**Finding the isotropic strain at which CuI (zinc blende) reaches a wanted volume per atom**

Using the unnamed code with PBEsol, we search for the isotropic strain at which the volume per atom of CuI (zinc blende) equals 27.54 Å³, allowing 0.08 Å³. Runs can be performed at -3, -2.5, -2, -1.5, -1, -0.5, 0, +0.5, +1, +1.5, +2, +2.5 and +3 %, but not at any intermediate setting.

The first calculation, at 0 %, yields 26.19 Å³.

The result so far is too low. Since a stretched lattice has more volume per atom, we move to +3 %, which gives 28.62 Å³.

Fitting a straight line to the last two runs gives about +1.67 %. Running at +1.5 %, the nearest setting, yields 27.39 Å³.

With the target between the values at +1.5 % and +3 %, we run at +2.5 % and get 28.20 Å³.

The results at +1.5 % and +2.5 % bracket the target. At +2 %, between the two, we obtain 27.79 Å³.

The search ends without a match. Results for +1.5 % and +2 %, two adjacent settings, enclose 27.54 Å³ but both miss the tolerance. We report +1.5 %, at 27.39 Å³, as the closest, and estimate from a straight line that the target would be reached at about +1.69 %.

All the runs described above appear in the following table, in the order in which they were made.

| strain (%) | volume per atom (Å³) |
|---|---|
| 0 | 26.19 |
| 3 | 28.62 |
| 1.5 | 27.39 |
| 2.5 | 28.20 |
| 2 | 27.79 |